### Finding the pressure that gives Zn2GaSi (Heusler) a chosen mean nearest-neighbour distance

For Zn2GaSi (Heusler), we look for the pressure at which the mean nearest-neighbour distance comes to 2.699 Å, within 0.006 Å. Each run is a calculation with PBE in GPAW 26.7.0. Calculations are available only at the following settings: 0, 4, 8 and 12 GPa.

The first run, at 0 GPa, gives 2.793 Å. The value so far is too high. Since pressure usually brings the atoms closer together, the next setting should lie on the side this indicates, so we try 4 GPa. It gives 2.743 Å. Taking the last two runs and joining them with a straight line, we expect the target at roughly 7.5 GPa. The closest available setting, 8 GPa, gives 2.703 Å. With 2.703 Å at 8 GPa, the target of 2.699 Å is reached, after three runs in all.